The task is to find the biaxial strain in the (0001) plane at which the volume per atom of Hf3Ti2Ga3 (P6_3/mcm) reaches 17.839 Å³, within 0.050 Å³. This is answered by calculations with r2SCAN in GPAW 26.7.0. Runs are possible at -1.2, 0, +1.2 and +2.4 %, and at no intermediate or other setting.

Starting at 0 %, the calculation gives 18.156 Å³. With the value too high, the choice of the next setting follows from physics: stretching a crystal usually gives it more volume. The run at -1.2 % gives 17.827 Å³. This is within the tolerance, and the search ends here. By interpolation between the runs, a value of exactly 17.839 Å³ corresponds to about -1.16 %.